Target: a mean nearest-neighbour distance of 2.520 Å for AlRh (CsCl type), within 0.002 Å. Setting to vary: strain along [111] under uniaxial stress. Each value is calculated with LDA in VASP 6.6.1. Runs are possible only at -1.5, -1, -0.5 and 0 %.

At 0 %, the first run gives 2.557 Å. The value so far is too high. Since stretching a crystal usually moves its atoms apart, the next setting is -0.5 %. It gives 2.545 Å.

Draw a straight line through the last two points. It hits the target near -1.54 %. The next run is at -1.5 % and gives 2.519 Å. Close enough. The search stops after three runs.